Among 10 crystals that contain aluminium, the question is which has a Young's modulus of 52 GPa, within 6 GPa. To answer it, candidates are calculated in turn with PET-OMat-S in UPET. The following table collects the volume per atom of the candidates from earlier calculations.

| candidate | volume per atom (Å³) |
|---|---|
| LiAlCo4Se8 (F-43m) | 19.01 |
| Ti2TaAl2W3 (C2) | 16.19 |
| Ta2NbAl9 (C2/m) | 16.01 |
| AlCoNiIr (Pmmm) | 12.39 |
| AlNiCuIr (Pmmm) | 12.63 |
| CrAlCdS4 (Imma) | 19.72 |
| Al9Co4Ni2 (R3) | 13.71 |
| LuScAl2O6 (P-3m1) | 11.02 |
| AlGaBi2 (I-42d) | 33.79 |
| Al2GaSbAs2 (P3m1) | 25.81 |

Within crystals that contain aluminium, the Young's modulus has mostly been lower where the volume per atom is larger, according to earlier results. This rule, limited to crystals that contain aluminium, steers the choice of candidates. The search starts with LuScAl2O6, which gives 245 GPa. Since the result lies above the target, we turn to a crystal with a larger volume per atom. This is AlGaBi2, at 33.79 Å³, and it gives 52 GPa. AlGaBi2 meets the target with 52 GPa, after two runs.